One by one, 16 crystals that contain indium are calculated with optB88-vdW in SIESTA 5.4.2, with the goal of finding a Debye temperature of 682.5 K within 10.0 K.

The mean nearest-neighbour distance of every candidate is already known from earlier calculations and is collected below.

| candidate | structure | mean nearest-neighbour distance (Å) |
|---|---|---|
| GaInSb2 | P-4m2 | 2.76 |
| InAlN2 | P-4m2 | 2.00 |
| AlIn3N4 | P-43m | 2.04 |
| GaInAs2 | P-4m2 | 2.56 |
| Al3InN4 | P-43m | 1.96 |
| InAs | zinc blende | 2.69 |
| LaIn | CsCl type | 3.43 |
| InBSbP | R3m | 2.23 |
| InF3 | R-3c | 2.11 |
| Y2InN3 | P-3m1 | 2.41 |
| InSb | zinc blende | 2.88 |
| GaInSbP | R3m | 2.53 |
| In4Sb3P | P-43m | 2.74 |
| Cs2InAgBr6 | Fm-3m | 2.99 |
| InP | zinc blende | 2.59 |
| Mg2InAgSe4 | I-42m | 2.61 |

The choice of candidates is guided by earlier results for crystals that contain indium, in which a larger mean nearest-neighbour distance usually came with a lower Debye temperature.

Starting with GaInSbP, we obtain a Debye temperature of 261.5 K. Being below the target, this result leads us to InAlN2, which has a smaller mean nearest-neighbour distance of 2.00 Å. The calculation returns 523.4 K. Since the value is too low, we move to a crystal with a smaller mean nearest-neighbour distance, namely Al3InN4 at 1.96 Å. Its result is 678.7 K. This crystal is therefore the one being looked for, and the search stops.